The search covers 8 crystals that contain aluminium. The goal is a formation energy of -0.1637 eV/atom, within 0.0300 eV/atom. Each candidate is calculated in turn with SevenNet-0 in SevenNet.

Earlier calculations give the volume per atom for each candidate. They are listed below.

\begin{tabular}{lrr}
\hline
candidate & structure & volume per atom (Å³) \\
\hline
Al4InBN6 & P3m1 & 10.704 \\
Ti4AlRu5 & P4/mmm & 14.456 \\
Al3GaIn2P6 & P31m & 22.532 \\
MnAl4Pt & I4/mmm & 16.346 \\
CaAl2SnO6 & R-3 & 12.716 \\
Al4AgPtRu2 & R-3m & 14.300 \\
Al3In3Sb4As2 & Cm & 30.579 \\
Al2GaInSb4 & I-42m & 31.721 \\
\hline
\end{tabular}

In crystals that contain aluminium, volume per atom and formation energy mostly rise together, according to earlier results. So a larger volume per atom points to a higher formation energy. This guides the choice. The first candidate is Ti4AlRu5. Its formation energy comes out at -0.8080 eV/atom. Since this falls short of the target, the search moves to a larger volume per atom. Al3GaIn2P6 has 22.532 Å³ and gives -0.4574 eV/atom. A straight line through the last two results reaches the target at a volume per atom near 29.297 Å³. The closest candidate still left is Al3In3Sb4As2 (30.579 Å³), which gives -0.1927 eV/atom. Its value meets the target of -0.1637 eV/atom. This is the crystal that was looked for.